To find a crystal with a band gap of 2.6 eV, within 0.1 eV, among 10 crystals of space group Pmc2_1, the candidates are calculated successively with rVV10 in VASP 6.6.1. For each candidate, the volume per atom has been determined in earlier calculations. These values are collected below.

```
candidate  volume per atom (Å³)
H4SeCN2                    11.6
Pb2TeSe                    33.7
Ge2SeS                     23.7
GeSnSe2                    27.0
GeSnSeS                    25.6
Sn2SeS                     27.6
GeSnS2                     24.0
SnPbSeS                    28.1
GeSnTe2                    32.1
ZnSnSeS                    27.5
```

Previous results for crystals of space group Pmc2_1 indicate that the band gap is mostly smaller where the volume per atom is larger. This relation informs the selection.

The search begins with SnPbSeS, whose band gap is calculated to be 0.6 eV.

The result lies below the target. A candidate with a smaller volume per atom is therefore selected, namely H4SeCN2, at 11.6 Å³, and its calculation yields 2.6 eV.

This crystal is therefore the one sought, and the search ends.